### The biaxial strain in the (100) plane at which Bi2SeO2 (I4/mmm) attains a prescribed volume per atom

The volume per atom of Bi2SeO2 (I4/mmm) is to be brought to 18.85 Å³, within 0.04 Å³, by choosing the biaxial strain in the (100) plane. Calculations use HSE06 in the unnamed plane-wave code. Only the settings 0, +1, +2 and +3 % are available for calculation.

Run 1 is at 0 % and gives 18.39 Å³.

The search has so far given a value that is too low. We used the fact that stretching a crystal usually gives it more volume to choose the next setting. That setting is +1 %. The result is 18.63 Å³.

A linear estimate from the last two runs places the target near +1.9 %. The run at +2 %, the nearest available setting, gives 18.87 Å³.

The deviation from 18.85 Å³ is within the tolerance. In total, the search took three runs.